**Crystals that contain tin: identification of a crystal with a specified minimum direct gap**

A crystal with a minimum direct gap of 1.66 eV (tolerance 0.05 eV) is sought among 10 crystals that contain tin. Each candidate is calculated in turn, using vdW-DF-cx in VASP 6.6.1. Relaxation of the structures had been done with rVV10 in advance.

For every candidate the mean atomic mass is known beforehand. It is given below.

```
candidate,structure,mean atomic mass (u)
ZnSn3O4,P4mm,61
ZrSnSeS3,P3m1,64
GeSnO2,P4/nmm,56
GeSn3O4,P4mm,62
SnPbTeSe,R3m,133
MgSn3O4,P4mm,56
HfSnSeS3,P3m1,79
GeSnTeSe,R3m,99
CdSn3O4,P4mm,67
SnSeS,Cm,77
```

Earlier results for crystals that contain tin show that those with a higher mean atomic mass mostly have a smaller minimum direct gap. This trend, which holds for crystals that contain tin, was used to guide the choice. The first candidate is GeSnTeSe. Its minimum direct gap comes out as 0.48 eV. Below target, hence a candidate with a lower mean atomic mass: GeSnO2 (mean atomic mass 56 u) gives 1.91 eV. By the linear estimate, the mean atomic mass should be about 64 u. Nearest among the remaining crystals: ZrSnSeS3, 64 u, giving 1.18 eV. Linear estimate: mean atomic mass about 59 u. The closest remaining candidate is ZnSn3O4, at 61 u. Result: 1.64 eV. The crystal sought is therefore this one. No further candidates were examined.